**Finding the pressure at which Ga3AlN4 (P3m1) has a given mean nearest-neighbour distance**

Exercise: at which pressure does the mean nearest-neighbour distance of Ga3AlN4 (P3m1) reach 1.9252 Å, within 0.0030 Å? We answer this with calculations using PBE in GPAW. A calculation is possible at 0, 5, 10 and 20 GPa, but at no other setting.

At 20 GPa, the first calculation gives 1.8999 Å. The value so far is too low. We know that pressure usually brings the atoms closer together. So the next setting is 5 GPa, on the side this points to. It gives 1.9398 Å. By a linear estimate, the target is reached at about 10.5 GPa. We take 10 GPa, the nearest setting. The run gives 1.9252 Å. This is within the tolerance, so the search ends.